Using GPAW 26.7.0 with PBEsol, candidates from 11 crystals of space group Pm are calculated one by one until one has a formation energy of -0.5466 eV/atom within 0.0600 eV/atom. For guidance, the known mean atomic mass of each candidate appears in the following table.

```
candidate	mean atomic mass (u)
Na10In2Se7S	52
AlAuRu3B7	50
ZrCoNi2Si4	47
Li3PdPt6	130
TaNbV2O10	38
CdSiH2O4	26
Al4GaIn3	65
Ni3Pd3SiGe2	74
Ti3CoNi2Si2Ge	50
NiPd2PtSi4	72
NiPt2RuGe4	105
```

Earlier results for crystals of space group Pm show that those with a higher mean atomic mass mostly have a higher formation energy. This guides the choice. For NiPt2RuGe4, the first candidate, the formation energy is -0.4245 eV/atom. Since the result exceeds the target, Ni3Pd3SiGe2 follows, with a lower mean atomic mass of 74 u, and yields -0.5053 eV/atom. The search ends here, after two runs: this crystal meets the target, -0.5466 eV/atom.